# Finding the pressure that gives FeSi (P2_13) a chosen maximum zone-centre phonon frequency without LO shift

For FeSi (P2_13), the maximum zone-centre phonon frequency without LO shift depends on the pressure. The search seeks a maximum zone-centre phonon frequency without LO shift of 393.2 cm⁻¹, within 2.0 cm⁻¹. The calculations use MACE 0.3.16 with MACE-MPA-0. Calculations are available only at 0, 2, 4, 6 and 8 GPa.

The first run is made at 8 GPa. The result is 424.5 cm⁻¹. A result that is too high at an extreme setting leaves settings on one side only. The search therefore continued with 6 GPa. This run gave 413.3 cm⁻¹.

A linear estimate from the last two runs puts the target near 2.4 GPa. The closest setting is 2 GPa, which gives 392.9 cm⁻¹. The result lies within the tolerance. No further runs were needed.